Runs with PBE in GPAW determine at which biaxial strain in the (001) plane the band gap of MgZnS2 (Cm) comes to 2.636 eV, within 0.010 eV. The underlying structures come from a prior relaxation with r2SCAN. Only the settings -1.2, 0, +1.2 and +2.4 % are accessible to the calculations.

Starting at 0 %, the result is 2.770 eV. This is too high, and one run does not show which way to go. A second run at +1.2 % gives 2.637 eV. With the target of 2.636 eV met within tolerance, no further run is needed. The search took two runs.